The task is to find which of 16 crystals that contain tantalum has a maximum zone-centre phonon frequency without LO shift of 908 cm⁻¹, within 20 cm⁻¹. The maximum zone-centre phonon frequency without LO shift is calculated for one candidate at a time, with PET-OMAD-S in UPET.

For reference, the table lists the mean nearest-neighbour distance of each candidate, taken from earlier calculations.

```
candidate   structure  mean nearest-neighbour distance (Å)
YTaO4        I4_1/amd                                1.917
La3Ta2N3O4      I-4m2                                2.161
TaMoC2          P-3m1                                2.215
TaVSiC            R3m                                2.203
Ta2PbO6         P-31m                                2.051
TaVN             P3m1                                2.054
TaW2CN2         P-6m2                                2.188
ZrTaGe2          Pmmm                                2.674
TaNbMoP3          P-6                                2.481
ZrTiTaAl5      P4/mmm                                2.819
TaGeP2Cl         Ima2                                2.376
TaSi2          I4/mmm                                2.670
Ta3Al5           Pmmm                                2.734
ZrTaC2           R-3m                                2.251
TaN          P6_3/mmc                                2.206
TaSi3SnC3        P3m1                                2.001
```

Within crystals that contain tantalum, those with a larger mean nearest-neighbour distance have in earlier results mostly shown a lower maximum zone-centre phonon frequency without LO shift, so the mean nearest-neighbour distance serves as a guide when choosing among the candidates.

1. Beginning with Ta3Al5, we find a maximum zone-centre phonon frequency without LO shift of 357 cm⁻¹.
2. The value is too low. A smaller mean nearest-neighbour distance should help, so we take TaSi3SnC3, whose mean nearest-neighbour distance is 2.001 Å, and obtain 879 cm⁻¹.
3. The linear estimate from the last two results is a mean nearest-neighbour distance of roughly 1.960 Å. Among those left, YTaO4, at 1.917 Å, is nearest, and its calculation gives 915 cm⁻¹.

This crystal satisfies the target of 908 cm⁻¹, which ends the search.